## Search for a target formation energy among crystals of three elements

The aim is to find which of 9 crystals of three elements has a formation energy of -0.8638 eV/atom, within 0.0300 eV/atom. The formation energy is calculated for one candidate at a time with PBEsol in SIESTA 5.4.2.

The mean atomic mass of each candidate is already known and is listed below.

```
candidate  structure  mean atomic mass (u)
GaInSb2         C222                107.02
AgSn2Pb2        Ccc2                151.94
TiTa2C3         Immm                 74.30
Cd7Se2S5         R3m                 78.94
LiPd2Bi       P4/mmm                107.19
ZrHfO4        P2_1/c                 55.62
KAg3Br4        Pm-3m                 85.29
HgZnTe2         P3m1                130.29
CsTi2P2       I4/mmm                 58.12
```

The choice was guided by earlier results for crystals of three elements, in which a higher mean atomic mass mostly comes with a higher formation energy.

Starting with Cd7Se2S5, the calculated formation energy is -0.6244 eV/atom.

Since the value is too high, the next candidate should have a lower mean atomic mass. TiTa2C3 (74.30 u) is chosen and gives -0.8689 eV/atom.

This is the crystal being searched for, and the search ends after two runs.